This search asks which of 12 films with (11-20) faces reaches an ionisation energy of 4.5 eV, within 0.1 eV. We use r2SCAN in the unnamed plane-wave code and calculate one candidate at a time. For each candidate, the band gap is known from previous calculations. These values are collected here.

\begin{tabular}{lrrr}
\hline
candidate & crystal structure & film & band gap (eV) \\
\hline
Si2GeC(11-20) & P3m1 & 8.7 Å & 0.15 \\
In2AsN(11-20) & P3m1 & 7.7 Å & 0.55 \\
In4AsP3(11-20) & P3m1 & 10.5 Å & 1.51 \\
AlGaBi2(11-20) & P3m1 & 11.2 Å & 0.60 \\
ZnBe3Te2S2(11-20) & R3m & 5.8 Å & 1.98 \\
Al2In3As5(11-20) & R3m & 6.3 Å & 0.75 \\
CdHgTeS(11-20) & R3m & 8.7 Å & 1.29 \\
NaNbO3(11-20) & R3c & 5.5 Å & 3.79 \\
Al3GaP2N2(11-20) & P3m1 & 5.2 Å & 1.67 \\
GaInSb2(11-20) & R3m & 11.4 Å & 0.74 \\
BaSrO2(11-20) & – & 8 Å, Ba at the surface & 2.16 \\
Al2O3(11-20) & R3m & 7.5 Å & 4.00 \\
\hline
\end{tabular}

To choose among the candidates, we relied on a trend seen in earlier results for films with (11-20) faces: a larger band gap mostly goes with a higher ionisation energy.

The calculation for CdHgTeS(11-20), the first candidate, gives 5.6 eV. That lies above the target, so we move to Si2GeC(11-20), which has a smaller band gap of 0.15 eV. The calculation gives 4.6 eV. This crystal is therefore the one we set out to find, with 4.5 eV as the target, and no further candidates needed checking.